# Pressure as a control parameter for the minimum optical phonon frequency of ZrNCl (R-3m)

At which pressure does ZrNCl (R-3m) reach a minimum optical phonon frequency of 129.6 cm⁻¹, within 0.7 cm⁻¹? We determine this by PBE+D3(BJ) calculations with VASP. In this protocol, the allowed settings are fixed to 0, 1.5, 3 and 4.5 GPa. Intermediate settings cannot be run.

The first run, at 0 GPa, gives 123.4 cm⁻¹.

Because the opening run was made at an extreme setting and already gave a value that is too low, the search can only move in one direction. We continue with 3 GPa, which yields 130.9 cm⁻¹.

The runs at 0 GPa and 3 GPa lie on either side of the target. A run at 1.5 GPa, between them, gives 127.5 cm⁻¹.

No available setting meets the tolerance. The target of 129.6 cm⁻¹ falls between the results for the neighbouring settings 1.5 GPa and 3 GPa, yet both miss it by too much. Closest is 3 GPa, which gave 130.9 cm⁻¹. Interpolating linearly between the two results, the target would be reached at about 2.4 GPa.